The aim is a uniaxial stress of 3.49 GPa for ZrO2 (Pca2_1), within 0.70 GPa, and the setting to vary is the strain along [100] under uniaxial stress. Each run is a PBEsol calculation in ABINIT. Runs are possible at -2.4, -1.2, +1.2 and +2.4 %, and at no other settings.

At −2.4 % I obtain −7.58 GPa.

I have a value that is too low. Because more stretching needs more tensile stress, the next setting to try is +1.2 %, and it yields 3.48 GPa.

That is within the tolerance, so I stop here.